This section determines the pressure at which Sr2TiSnO6 (P4/mmm) attains a lattice parameter c of 7.82 Å, within 0.01 Å, using PET-OMAD-S calculations carried out in UPET. Calculations are available at 0, 2, 4 and 8 GPa and at no other settings.

Starting at 2 GPa gives a value of 7.90 Å.
It is known that pressure usually shortens the lattice parameters. Given a value that is too high, the search turns to 8 GPa, where the result is 7.82 Å.
Here the result agrees with the target of 7.82 Å to within the tolerance, and the search closes after two runs.